This search aimed to find the biaxial strain in its plane that brings the mean nearest-neighbour distance of Sb2Te2Se (single layer) to 3.05 Å, within 0.01 Å. All runs used r2SCAN in the unnamed code. Calculations could be set up at 0, +1.2, +2.4 and +4.8 % and at no other settings.

Starting at +1.2 %, we obtained 3.00 Å. Because stretching a crystal usually moves its atoms apart and the last result was too low, the next setting followed directly: +4.8 %. Its run gave 3.04 Å. With that, the target was met and the search was closed.